Target: an ionisation energy of 8.059 eV within 0.100 eV. Candidates: 15 sheets that contain oxygen. Calculations: PBE+D3(BJ), VASP 6.6.1, one at a time.

The table lists the mean nearest-neighbour distance of each candidate as obtained in earlier calculations.

| candidate | form | mean nearest-neighbour distance (Å) |
|---|---|---|
| CdBiClO2 | single layer | 2.23 |
| WMoO4 | single layer | 2.04 |
| Mn2CrO6 | single layer | 1.92 |
| V2MoSiO10 | single layer | 1.67 |
| TeO2 | 2 layers | 1.94 |
| LiIO4 | 2 layers | 1.84 |
| Hg3B2O6 | 2 layers | 1.56 |
| NbI2O | single layer | 2.35 |
| Ti2CO2 | 3 layers | 1.88 |
| LaIO | single layer | 2.75 |
| IO3 | 2 layers | 1.87 |
| In2Cd2O5 | 2 layers | 2.25 |
| NiO2 | 2 layers | 1.88 |
| SrBi2O4 | 2 layers | 2.15 |
| PtO2 | single layer | 2.05 |

The choice is guided by earlier results for sheets that contain oxygen, in which those with a larger mean nearest-neighbour distance mostly have a lower ionisation energy.

Run 1, NbI2O: 5.241 eV. The result falls short of the target. Next: V2MoSiO10, whose mean nearest-neighbour distance is smaller (1.67 Å). Result: 8.304 eV. Estimate (straight line, last two results): mean nearest-neighbour distance of 1.72 Å. Remaining candidate closest to it: LiIO4, 1.84 Å. Result: 8.384 eV. With LiIO4, the result moved away from the target. The rule of thumb fails here, so mean nearest-neighbour distance is not the only factor. The search continues. Since the last result is too high, the next candidate has a larger mean nearest-neighbour distance: TeO2, at 1.94 Å, giving 5.868 eV. A straight line through the last two results puts the target at a mean nearest-neighbour distance of about 1.85 Å. Nearest among those left: IO3 (1.87 Å), which gives 7.989 eV. The target is 8.059 eV, and this crystal meets it. Total: five runs.